**Finding the strain along [001] under uniaxial stress at which Nb2CuRu (P4/mmm) reaches a wanted Fermi velocity**

This search targets a Fermi velocity of 3.056 ×10⁵ m/s (within 0.010 ×10⁵ m/s) for Nb2CuRu (P4/mmm), varying the strain along [001] under uniaxial stress. All runs use PBEsol in VASP. Runs can be performed at -3, -2, -1 and 0 %, but not at any intermediate setting.

Starting at 0 %, we obtain 3.233 ×10⁵ m/s. The first run used an end setting of the range and gave a value that is too high, so only settings on one side remain. We therefore continue with -2 %, which gives 3.062 ×10⁵ m/s. This is within the tolerance, so the search ends here after two runs.